We look for the crystal among 11 point defects in crystals that contain carbon whose substitution energy is 7.794 eV, within 0.400 eV, and calculate the substitution energy of one candidate at a time with HSE06 in the unnamed code.

Earlier calculations supply the change in volume per atom for all candidates, and the table below lists them.

```
candidate,crystal structure,defect,change in volume (%)
NbC,rock salt,"Bi-doped, cell of 32 atoms",2.887
Y3SnC,Pm-3m,"O-doped, cell of 35 atoms",-1.095
NbWSi2C4,P3m1,"N-doped, cell of 32 atoms",-0.570
TiC,rock salt,"Si-doped, cell of 54 atoms",2.024
TaC,rock salt,"Ag-doped, cell of 54 atoms",0.664
YC2,I4/mmm,"N-doped, cell of 24 atoms",-0.700
Al4SeC2S,I-4,"Cl-doped, cell of 64 atoms",-0.270
LaCO,C2/m,"P-doped, cell of 24 atoms",2.416
Nb2GaC,P6_3/mmc,"Ge-doped, cell of 32 atoms",-0.160
Ti3AlC,Pm-3m,"Nb-doped, cell of 40 atoms",0.389
HfC,rock salt,"Na-doped, cell of 32 atoms",0.722
```

Among point defects in crystals that contain carbon, a larger change in volume per atom mostly goes with a higher substitution energy, as earlier results show. The search uses this to pick candidates.

First in line is O-doped Y3SnC, with a calculated substitution energy of -3.787 eV. That is too low, so the next candidate has a larger change in volume per atom: Bi-doped NbC, at 2.887 %. It gives 7.818 eV. This matches the target of 7.794 eV, and the search stops after two runs.